Among 10 crystals that contain indium, we seek a crystal whose shear modulus equals 32 GPa to within 2 GPa. Candidates are calculated one after the other with PBE, using VASP.

For each candidate, the table below gives the formation energy obtained in previous calculations.

| candidate | structure | formation energy (eV/atom) |
|---|---|---|
| Al3GaIn2Sb6 | P3m1 | -0.1224 |
| Sc3InC | Pm-3m | -0.6992 |
| In2Pt | antifluorite | -0.4731 |
| ScAl2InN4 | P-42m | -1.0002 |
| AlInO3 | cubic perovskite | -1.8363 |
| InNi | CsCl type | -0.0955 |
| AlInBi2 | P3m1 | 0.0611 |
| Al2GaIn3N6 | C2/m | -0.1347 |
| AlGa2In3N6 | P31m | -0.2543 |
| Al3InSb2P2 | Pmm2 | -0.2620 |

The selection relies on a trend found earlier for crystals that contain indium: a higher formation energy mostly accompanies a lower shear modulus.

The first candidate is Al3GaIn2Sb6, whose shear modulus comes out as 24 GPa. The value lies below the target. Choosing a lower formation energy, the next candidate is Al3InSb2P2 at -0.2620 eV/atom, giving 33 GPa. The crystal sought has thereby been found, after two runs in total.